We looked for a crystal among 10 crystals of space group I-4m2 whose effective hole mass is 1.20 mₑ, within 0.04 mₑ, calculating one candidate at a time using TASK in VASP. Be aware that the structures were not relaxed with the same method. The relaxation was done earlier with r2SCAN. The minimum direct gap of each candidate is known from earlier calculations and listed below.

| candidate | minimum direct gap (eV) |
|---|---|
| NbAlO4 | 2.66 |
| Ga2BP3 | 1.20 |
| Al3SbAs2 | 2.34 |
| In2BP3 | 0.86 |
| AlGa4Sb5 | 1.00 |
| Al3As2P | 2.83 |
| GaIn2SbAs2 | 0.33 |
| AlGa4P5 | 2.35 |
| GaIn2As2P | 1.08 |
| NbGaO4 | 2.91 |

For crystals of space group I-4m2, previous calculations suggest a simple rule: where the minimum direct gap is larger, the effective hole mass is mostly larger. The next candidate is picked accordingly.

1. The first candidate is AlGa4Sb5, whose effective hole mass comes out at 0.11 mₑ.
2. The value falls short, which points to a crystal with a larger minimum direct gap. Next is Al3SbAs2 (2.34 eV), giving 0.28 mₑ.
3. Too low, so we looked for a larger minimum direct gap. The choice is NbGaO4, whose minimum direct gap is 2.91 eV, and the result is 1.23 mₑ.

This crystal meets the target of 1.20 mₑ and is the one we wanted. The search took three runs.